### Which of the crystals that contain magnesium has the wanted mean nearest-neighbour distance?

We looked for a crystal among 12 crystals that contain magnesium whose mean nearest-neighbour distance is 2.0921 Å, with a tolerance of 0.0300 Å. Each candidate was calculated in turn with PBEsol in VASP 6.6.1.

For every candidate the mean atomic mass is already known, and we list it here.

| candidate | structure | mean atomic mass (u) |
|---|---|---|
| CaMgO2 | P3m1 | 24.10 |
| MgTe | wurtzite | 75.95 |
| Mg4AlInB12 | Immm | 20.49 |
| Mg2Hg3S5 | Imm2 | 81.07 |
| Mg4H5F3 | Imm2 | 13.27 |
| Mg5ZnSe6 | C2/m | 55.06 |
| MgCd | Amm2 | 68.36 |
| MgCd3S4 | Pm | 61.22 |
| Mg3As2 | Pn-3m | 44.55 |
| Mg3ZnO4 | Pmmm | 25.29 |
| MgZnSnSe4 | Aem2 | 74.90 |
| RbYMg4As4 | P2/m | 57.13 |

Previous results for crystals that contain magnesium suggest that the mean atomic mass and the mean nearest-neighbour distance tend to rise together: a higher mean atomic mass mostly means a larger mean nearest-neighbour distance. We let this guide our choice.

The first candidate is Mg4H5F3, and its mean nearest-neighbour distance comes out as 1.9486 Å. Since this is too low, the next candidate should have a higher mean atomic mass. We chose Mg3ZnO4 (25.29 u) and got 2.1041 Å. This crystal fits the target of 2.0921 Å, and the search ends after two runs.